Task: find the biaxial strain in the (010) plane at which Hf2Ti5IrSi8 (Pm) has a density of 6.76 g/cm³ ± 0.01 g/cm³, using r2SCAN in VASP. No setting other than 0, +1.2, +2.4 and +3.6 % can be run.

Starting point: 0 %, giving 6.95 g/cm³. The current result is too high. Because stretching a crystal usually lowers its density, the step goes to +2.4 %. It gives 6.76 g/cm³. The result is close enough to 6.76 g/cm³, and the search ends here.